# Locating a wanted Young's modulus among crystals that contain niobium

The task is to find, among 9 crystals that contain niobium, the one with a Young's modulus of 325 GPa within 7 GPa. Calculations with PET-OMAD-S in UPET 0.3.1 treat the candidates one by one.

The following table gives the formation energy of each candidate from earlier calculations.

```
candidate            formation energy (eV/atom)
Nb6AlP (Pm-3)                           −0.3251
Ti4TaNbRu6 (Amm2)                       −0.5869
NbCu3Te4 (I-42m)                         0.0036
Zr2Nb3N5 (R-3m)                         −1.4943
NbAl2Ru3 (P4/mmm)                       −0.6017
Ti4NbW2MoSi8 (Amm2)                     −0.4344
NbWSi4 (Cmme)                           −0.5043
Nb2WMo2 (R-3m)                          −0.0706
Ta3NbCN3 (Cm)                           −0.6745
```

In earlier results for crystals that contain niobium, the Young's modulus is mostly lower when the formation energy is higher. The candidates are chosen with this in mind. The search starts with Nb6AlP, whose Young's modulus comes out at 171 GPa. The value is too low, so Ta3NbCN3, with a lower formation energy of −0.6745 eV/atom, comes next and gives 145 GPa. Contrary to the rule of thumb, the value for Ta3NbCN3 lies further from the target, so other factors besides the formation energy play a part. Since the value lies below the target, the search picks Zr2Nb3N5, whose formation energy of −1.4943 eV/atom is lower. It gives 327 GPa. With this match, the search concludes after three runs.